Sought here is the thickness of a film with (100) faces at which Co2C (Pnnm) attains a density of states near the Fermi level of 1.177 states/eV per atom, within 0.020 states/eV per atom, as calculated with revPBE in SIESTA. With PBEsol, the crystal structures had been relaxed prior to the calculations reported here. At present, runs can be set up at 4.3, 6.4, 8.6 and 10.7 Å only.

At 6.4 Å, the first run gives 1.377 states/eV per atom. The result exceeds the target. To find which way to move, a second run is made at 4.3 Å, with 1.555 states/eV per atom. The last step went the wrong way, so the next run is at 10.7 Å, on the other side. It gives 1.190 states/eV per atom. This meets the target: at 10.7 Å, the value is 1.190 states/eV per atom, after three runs in total.

Listed in the following table are all runs, in the order they were made.

| thickness (Å) | DOS within 0.2 eV of the Fermi level (states/eV per atom) |
|---|---|
| 6.4 | 1.377 |
| 4.3 | 1.555 |
| 10.7 | 1.190 |